Searching crystals of space group Cm for a chosen volume per atom

We ask which of 10 crystals of space group Cm has a volume per atom of 12.51 Å³, within 0.50 Å³. The volume per atom is calculated with GFN1-xTB in tblite, one candidate at a time. Each candidate's mean atomic mass, known beforehand, appears in the table below.

```json
[
  {"candidate": "Al8As5P3", "mean atomic mass (u)": 42.71},
  {"candidate": "Ga2In3As2P3", "mean atomic mass (u)": 72.67},
  {"candidate": "Si3GeSn2", "mean atomic mass (u)": 65.72},
  {"candidate": "AlGa3As3P", "mean atomic mass (u)": 61.49},
  {"candidate": "B4PN3", "mean atomic mass (u)": 14.53},
  {"candidate": "Si4Ge3Sn3", "mean atomic mass (u)": 68.64},
  {"candidate": "Si7Sn5", "mean atomic mass (u)": 65.85},
  {"candidate": "Si3Ge4Sn3", "mean atomic mass (u)": 73.09},
  {"candidate": "In7As2P3N2", "mean atomic mass (u)": 76.75},
  {"candidate": "AlGa7As7P", "mean atomic mass (u)": 66.90}
]
```

Within crystals of space group Cm, earlier results link a higher mean atomic mass to a larger volume per atom in most cases, which offers a guide for the search.

A first calculation on Si4Ge3Sn3 yields 25.63 Å³.

As the value is too high, the next candidate should have a lower mean atomic mass. For Al8As5P3, with 42.71 u, the calculation gives 21.49 Å³.

Since the value is too high, we move to a crystal with a lower mean atomic mass, namely B4PN3 at 14.53 u. Its result is 7.43 Å³.

Taken together, the results so far and the rule that guided the search place the wanted crystal at a mean atomic mass between 14.53 u and 42.71 u. None of the untried candidates falls in that range, so the search ends here without a match. The closest result came from B4PN3, with 7.43 Å³.